At which strain along [11-20] under uniaxial stress does the band gap of Al2Ga2BP5 (R3m) come to 0.878 eV, within 0.010 eV? Calculations with r2SCAN in VASP answer this. All calculations used structures that had been relaxed beforehand with PBE. Runs are possible at -4.5, -3, -1.5 and 0 % and at no other setting.

We start at 0 %, which gives 0.996 eV.

The starting setting sat at the edge of what is available, and the value it produced is too high. That leaves only settings on one side. Running -1.5 % next gives 0.953 eV.

The straight line through the last two points crosses the target at about -4.1 %. Running at -4.5 %, the closest available setting, gives 0.764 eV.

From the last two runs, a linear estimate places the target near -2.7 %. The run at -3 %, the nearest available setting, gives 0.879 eV.

This is within the tolerance, so the search ends here after four runs.